To find the strain along [11-20] under uniaxial stress at which Hf3Ti2N5 (R-3m) attains a transverse strain of -0.29 %, within 0.03 %, we performed a series of MACE-MPA-0 calculations with MACE. Since runs are possible only at -1, -0.5, +0.5 and +1 %, the answer is restricted to these values.

The first calculation, at -1 %, gives 0.29 %. It is known that a crystal that is stretched in one direction usually shrinks across it. As the current result was too high, this pointed to -0.5 % as the next setting, and the run there gave 0.15 %.

A straight line through the last two results reaches the target at about +1.07 %. The nearest available setting is +1 %, which gives -0.29 %. The result is thus within the tolerance, and the search concluded after three runs in total.